Adjustment of share of Se replaced by S to reach a chosen volume per atom for GaCuSe2 (I-42d)

For GaCuSe2 (I-42d), the share of Se replaced by S is sought at which the volume per atom comes to 20.59 Å³, with a tolerance of 0.20 Å³. Each run uses r2SCAN+D3(BJ)-ATM as implemented in the unnamed code. The available runs are restricted to the settings 0, 25, 50, 75 and 100 %.

Starting at 75 %, the calculation returns 19.12 Å³. As the value is too low and its dependence on the setting is not yet known, the next run is placed at 50 %. It gives 19.90 Å³. A linear estimate from the last two runs places the target near 28 %. The closest setting available, 25 %, yields 20.71 Å³. This meets the target within the tolerance, and the search is concluded.